Finding the biaxial strain in its plane at which WPI (single layer) reaches a wanted film height

We look for the biaxial strain in its plane at which WPI (single layer) has a film height of 3.386 Å (to within 0.010 Å), using LDA in GPAW. Runs can be performed at -3, -1.5, 0, +1.5 and +3 %, but not at any intermediate setting.

Starting at 0 %, we obtain 3.435 Å. This is too high, and one run does not show which way to go, so we try -1.5 %, which gives 3.482 Å. By a linear estimate the target lies near +1.6 %. The nearest setting we can use is +1.5 %, which gives 3.388 Å. This matches the target of 3.386 Å within the tolerance, so the search ends.